A target mean nearest-neighbour distance among crystals that contain magnesium

A mean nearest-neighbour distance of 3.033 Å, to within 0.030 Å, is wanted from among 12 crystals that contain magnesium. The mean nearest-neighbour distance is worked out in SevenNet with SevenNet-0, one crystal at a time. The candidates, with their known mean atomic mass:

| candidate | structure | mean atomic mass (u) |
|---|---|---|
| MgNi2Sn | Heusler | 65.10 |
| Mg2CdO3 | Immm | 34.84 |
| Mg3Zn2O5 | C2/m | 28.37 |
| Mg3AsN | Pm-3m | 32.37 |
| MgGeAs2 | I-42d | 61.69 |
| Mg2HgTe2Se | P3m1 | 97.23 |
| Mg5ZnS6 | C2/m | 31.61 |
| Cs3MgBr5 | I4/mcm | 91.39 |
| MgCdB4C4 | P2/m | 22.80 |
| Li2MgZnAg4 | R-3m | 66.88 |
| MgZn5Se3S3 | P3m1 | 57.02 |
| Mg4OF6 | P4_2/nmc | 20.66 |

Among crystals that contain magnesium, a higher mean atomic mass has mostly gone with a larger mean nearest-neighbour distance in earlier results. The search uses this as a guide, within crystals that contain magnesium.

1. The search starts with Mg4OF6, whose mean nearest-neighbour distance comes out at 2.022 Å.
2. Too low. The next candidate should have a higher mean atomic mass, so Cs3MgBr5 (91.39 u) is tried. It gives 3.048 Å.

The crystal matches the target of 3.033 Å, so no further crystals need checking.